We sought the share of In replaced by Al at which the maximum zone-centre vibration frequency of In2O3 (R-3c) reaches 609.95 cm⁻¹, within 8.00 cm⁻¹. The maximum zone-centre vibration frequency was calculated with PBE in VASP. Only 0, 25, 50, 75 and 100 % are available as settings for the runs.

We started at 50 %. This gives 656.19 cm⁻¹. Too high. The next run, at 25 %, shows which way to go: it gives 607.05 cm⁻¹. This is within the tolerance, and the search ends. From interpolation between the runs, we estimate that 609.95 cm⁻¹ is met exactly at about 26.5 %.